# Selection of a candidate from crystals that contain zinc on the basis of Debye temperature

Which of 12 crystals that contain zinc has a Debye temperature of 205.8 K within 5.0 K? To answer this, candidates were calculated one after another using PET-OMAD-S as implemented in UPET. The volume per atom of each candidate, as known from earlier calculations, is listed in the table below.

| candidate | volume per atom (Å³) |
|---|---|
| Zn2SnPbSb2As2 (P1) | 28.538 |
| SrZn2Cu3 (P6/mmm) | 16.269 |
| MgZn2CdS4 (I-42m) | 21.315 |
| Zn3Cd3TeS5 (P3m1) | 23.340 |
| ZnCdHgSe3 (Imm2) | 26.290 |
| Mg2Zn2Te3Se (Fmm2) | 28.887 |
| ZnNiAu2 (P4/mmm) | 14.306 |
| Mg2ZnGe3S6 (P2/m) | 17.957 |
| ZnCd3TeSe3 (R3m) | 28.029 |
| ZnCd4Se3S2 (Cm) | 25.446 |
| ZnGeAs2 (I-42d) | 22.433 |
| ZnGeSb2 (I-42d) | 28.099 |

Previous results for crystals that contain zinc show a general tendency for the Debye temperature to be lower when the volume per atom is larger, and candidates were chosen with this in mind. Starting with ZnCd3TeSe3, the calculated Debye temperature is 191.3 K. Since the result is too low, a candidate with a smaller volume per atom was selected, namely ZnCdHgSe3 (26.290 Å³), which gives 188.8 K. The result for ZnCdHgSe3 moved away from the target, contrary to the rule of thumb, so the volume per atom is evidently not the only factor. Since the result is too low, a candidate with a smaller volume per atom was selected, namely ZnCd4Se3S2 (25.446 Å³), which gives 209.1 K. This is the crystal sought, identified after three runs.